### Searching among crystals of three elements for a chosen mean nearest-neighbour distance

Suppose we need a crystal with a mean nearest-neighbour distance of 2.85 Å, within 0.04 Å, and we have 12 crystals of three elements to choose from. The mean nearest-neighbour distance is calculated with PBE+D3 in CP2K 2026.2, one candidate at a time. The table below gives the mean atomic mass of each candidate, a value we already know before the search begins.

| candidate | structure | mean atomic mass (u) |
|---|---|---|
| Si4PbC5 | R3m | 38.0 |
| Mg3Zn4O7 | R3m | 31.9 |
| Cd3HgTe4 | P-43m | 131.0 |
| MgZnF4 | Cmmm | 27.6 |
| Bi2S2O | P4/nmm | 99.6 |
| AlBSb2 | P3m1 | 70.3 |
| GaBAs2 | P3m1 | 57.6 |
| K4HF3 | P4/mmm | 26.8 |
| BaSnF4 | P4/nmm | 55.3 |
| BPO4 | I-4 | 17.6 |
| BiSb3Se6 | R3m | 104.8 |
| In2AsN | P3m1 | 79.6 |

A helpful pattern comes from earlier results for crystals of three elements: when the mean atomic mass is higher, the mean nearest-neighbour distance is mostly larger too. We use this to decide where to look. The first candidate is Mg3Zn4O7, and the calculation gives a mean nearest-neighbour distance of 2.00 Å. To bring the value up toward the target, we pick a crystal with a higher mean atomic mass, namely BiSb3Se6 with 104.8 u. It yields 2.88 Å. Since this result falls within the tolerance, we have found the crystal that matches 2.85 Å, after two runs.